We determine the biaxial strain in the (110) plane for which the density of AlAs (zinc blende) comes to 3.71 g/cm³, within 0.01 g/cm³, by a sequence of calculations with PET-OMat-S in UPET 0.3.1. At settings other than -2.4, -1.6, -0.8 and 0 %, no runs could be done.

At 0 %, the first calculation yields 3.59 g/cm³. It is known that stretching a crystal usually lowers its density. With the current value too low, the search therefore moves to -1.6 %, where the result is 3.67 g/cm³.

By a linear estimate based on the last two runs, the target lies at about -2.40 %. The next run is therefore at -2.4 %, with the result 3.71 g/cm³. The result therefore agrees with the target of 3.71 g/cm³ within the tolerance, and no further run is needed.